Out of 13 crystals that contain sulfur, which one comes to a volume per atom of 21.3 Å³, within 0.3 Å³? We check the candidates one after another with MACE-MPA-0+D3(BJ) in MACE. What we already know is the mean atomic mass of each crystal:

```
candidate	structure	mean atomic mass (u)
Cu2WSe2S2	Fmm2	76.1
Rb2KNaS6	Cm	42.5
HfTiS4	P-3m1	59.1
AlGaP2S8	C2	34.6
Sb2Te2S	R3m	106.2
ZnHgS2	P6_3mc	82.5
LaLuS3	P2_1/m	82.0
Al2GaInS6	R3	43.1
Ga4SeS3	Cm	56.8
ZrTiSe2S2	P3m1	60.2
Sn5Se7S3	Cm	82.8
MgZn2Hg3S6	P3m1	79.1
Ga8Se5S3	P3m1	65.6
```

Earlier results for crystals that contain sulfur offer a useful guide: those with a higher mean atomic mass mostly have a larger volume per atom as well.

First up is HfTiS4, and its volume per atom is 20.3 Å³.

The result is below the target, so we turn to a crystal with a higher mean atomic mass, namely Ga8Se5S3 (65.6 u), which gives 23.7 Å³.

The last two results, joined by a straight line, reach the target at a mean atomic mass of about 61.0 u. Among the remaining crystals, ZrTiSe2S2 is nearest with 60.2 u, giving 21.6 Å³.

This is the crystal we were looking for.